PBE calculations in VASP locate the share of Pt replaced by Ni that gives Pt4Si3Ge (Pm) a mean nearest-neighbour distance of 2.4448 Å, within 0.0070 Å. The available runs cover 0, 25, 50, 75 and 100 % and no settings in between.

The search begins at 50 %, which gives 2.3966 Å. With the value too low and only one run done, we test 25 % to find the direction. It returns 2.4215 Å. A linear estimate from the last two results points to roughly 2 %, so the next run goes to 0 %, the closest available setting, and returns 2.4455 Å. This is close enough to 2.4448 Å to meet the tolerance, so no further runs follow.